Finding the biaxial strain in the (0001) plane that gives Mg2Zn3Hg3S8 (P3m1) a chosen density

The aim is to find the biaxial strain in the (0001) plane at which the density of Mg2Zn3Hg3S8 (P3m1) reaches 4.90 g/cm³, within 0.01 g/cm³. Calculations with PBE in VASP 6.6.1 are used to answer this. At settings other than -2, -1, 0, +1 and +2 %, no runs could be done.

A first run at -1 % results in 4.96 g/cm³.

Up to this point the value was too high. It is known that stretching a crystal usually lowers its density, so the search moved to 0 % and obtained 4.90 g/cm³.

The difference from the target is within the tolerance, and the search was complete after two runs.